# Pressure needed to reach a target lattice parameter a in Te (P3_121)

We look for the pressure at which the lattice parameter a of Te (P3_121) equals 3.8918 Å, allowing a tolerance of 0.0200 Å. The answer comes from calculations with PBE+D3(BJ) in GPAW. For this question, results exist at 0, 2, 4 and 8 GPa only.

A first calculation at 0 GPa yields 4.2927 Å. The value so far is too high. Since pressure usually shortens the lattice parameters, the next setting to try is 2 GPa, which gives 4.1898 Å. The last two results, joined by a straight line, reach the target at about 7.8 GPa. Taking the nearest available setting, 8 GPa, gives 3.8965 Å. Since this lies within the tolerance, the search is finished.